**The density of TaW (Cmmm) as a function of strain along [001] under uniaxial stress**

Calculations with PBE in VASP 6.6.1 serve to find the strain along [001] under uniaxial stress that brings the density of TaW (Cmmm) to 17.83 g/cm³, to within 0.01 g/cm³. Calculations are available only at -2.25, -1.5, -0.75 and 0 %, so the answer must be chosen from these settings.

The search begins at 0 % with a value of 17.77 g/cm³. Because stretching a crystal usually lowers its density, a value that is too low calls for a move to -0.75 %. That setting gives 17.80 g/cm³.

A linear estimate from the last two results puts the target at about -1.50 %, so the run is made at -1.5 %, the closest setting available, and gives 17.83 g/cm³. The result is within the tolerance, which ends the search after three runs.